12 crystals that contain selenium. Looking for a band gap of 3.3 eV (within 0.1 eV). One calculation per candidate, r2SCANh in VASP 6.6.1. Geometry came from an earlier relaxation with PBEsol, not with the method used here.

Mean atomic mass for all candidates, known beforehand:

\begin{tabular}{lrr}
\hline
candidate & structure & mean atomic mass (u) \\
\hline
Zn3HgSe2S2 & Amm2 & 77 \\
ZnSe & zinc blende & 72 \\
Ti3SnSe8 & P-4 & 75 \\
Zn3Te2Se & C222 & 88 \\
ZnSe & wurtzite & 72 \\
Mg2ZnHgSe2S2 & Amm2 & 67 \\
Mg3HgSe2S2 & Amm2 & 62 \\
Ca2MgSe3 & Immm & 57 \\
TiAg4Se2S2 & Fmm2 & 78 \\
Zn2Cd2TeSe2S & P3m1 & 84 \\
Sr4SeS3 & Pm-3m & 66 \\
Zn3Te2Se & I-4m2 & 88 \\
\hline
\end{tabular}

Earlier results on crystals that contain selenium: as the mean atomic mass rises, the band gap mostly falls. A higher mean atomic mass usually means a smaller band gap. This guides which candidate to try. Run 1 is Zn3Te2Se (C222). Its band gap comes out at 2.2 eV. Too low a result points to a lower mean atomic mass, and ZnSe (zinc blende), at 72 u, is calculated next, yielding 2.6 eV. Under target, so lower mean atomic mass next. Candidate Mg3HgSe2S2, mean atomic mass 62 u. Result: 2.4 eV. Mg3HgSe2S2 does not follow the rule. Other factors besides mean atomic mass matter. Going on. Under target, so lower mean atomic mass next. Candidate Ca2MgSe3, mean atomic mass 57 u. Result: 3.3 eV. Ca2MgSe3 meets the target with 3.3 eV. Done after four runs.